Aim: find the pressure at which the volume per atom of CaMg2Sb2 (P-3m1) reaches 26.542 Å³, within 0.200 Å³. Calculations with PET-OMAD-S in UPET answer this. The choice of setting is limited to 0, 2, 4, 6 and 8 GPa.

Run 1 is at 0 GPa. It gives 27.689 Å³.

The value is too high. We know that pressure lowers the volume per atom. So we move to 4 GPa. The result is 25.468 Å³.

The last two runs define a straight line. It meets the target near 2.1 GPa. The closest setting is 2 GPa, which gives 26.459 Å³.

The target 26.542 Å³ is met within the tolerance. The search ends here.